Let's find, for MoSeS (single layer), the biaxial strain in its plane at which the minimum direct gap is 1.548 eV, allowing 0.030 eV either way. The calculations are done with LDA in SIESTA. Our options for the calculation are 0, +1.5, +3 and +6 %. Any answer has to be one of these.

The first run, at 0 %, gives 1.664 eV. Look at where we started: an end of the range, and the value was already too high. Only one direction is left, so we go to +3 %, which gives 1.397 eV. A straight line through the last two runs hits the target at about +1.3 %. The nearest available setting is +1.5 %, and there we get 1.536 eV. That is within the tolerance, so we stop.